Finding the biaxial strain in the (100) plane that gives Mo4Te3SeS4 (Cm) the wanted minimum direct gap

For Mo4Te3SeS4 (Cm), the minimum direct gap should come to 0.45 eV, within 0.01 eV, and the task is to find the biaxial strain in the (100) plane that does this. Calculations are made with PBE+D3(BJ) in GPAW. Runs are possible only at the following settings: -1.6, -0.8, 0 and +0.8 %.

At 0 % the result is 0.55 eV. This is above the target. To see how the value responds, I run at -0.8 % as well and get 0.65 eV. Linearly, the last two runs point to about +0.80 %. The run at +0.8 %, as close as the settings allow, gives 0.45 eV. That meets the target: at +0.8 % the value is 0.45 eV, close enough to 0.45 eV. The search took three runs.